### Which of the films with (010) faces has the wanted ionisation energy?

Which of 10 films with (010) faces has an ionisation energy of 5.3 eV, within 0.1 eV? The ionisation energy is calculated with revPBE+D3(BJ) in CP2K 2026.2, one candidate at a time. Before these calculations, the structures had been relaxed with another method, PBEsol. The table below lists the band gap of every candidate, taken from earlier calculations.

| candidate | crystal structure | film | band gap (eV) |
|---|---|---|---|
| AlIn4Sb2P3(010) | Cm | 8.5 Å | 1.189 |
| CaMgSi(010) | Pnma | 8.8 Å | 0.348 |
| GeTe2O6(010) | P2_1/c | 13.8 Å | 2.529 |
| RbBSe3(010) | P2_1/c | 12.3 Å | 1.717 |
| GaAlP2(010) | Pmc2_1 | 6.7 Å | 1.853 |
| MgZnO2(010) | Pmc2_1 | 5.6 Å | 2.147 |
| AlGaBP3(010) | Imm2 | 7.2 Å | 0.259 |
| Ga2Se3(010) | – | 12 Å, Se at the surface | 1.344 |
| Ga3InAs2P2(010) | Cm | 8.0 Å | 1.220 |
| SiGeSn(010) | Cm | 8.3 Å, H-capped | 1.288 |

Earlier results for films with (010) faces show that those with a larger band gap mostly have a higher ionisation energy, and this guides the choice.

The search begins with Ga3InAs2P2(010), whose ionisation energy is 5.0 eV.

Too low. A larger band gap is needed, so Ga2Se3(010) (1.344 eV) is next, giving 5.3 eV.

The search among the candidates therefore ends with this crystal, whose result lies within the tolerance.